The goal is a density of states near the Fermi level of 0.685 states/eV per atom for Fe5Ni3Pt2 (P4/mmm), within 0.004 states/eV per atom. We vary the biaxial strain in the (001) plane and calculate with PBEsol in SIESTA. Calculations are available only at -1, -0.5, 0, +0.5 and +1 %.

At 0 %, the result is 0.704 states/eV per atom. This is too high. One run does not show which way to go. A second run at -0.5 % gives 0.685 states/eV per atom. The result lies within the tolerance. The search ends after two runs.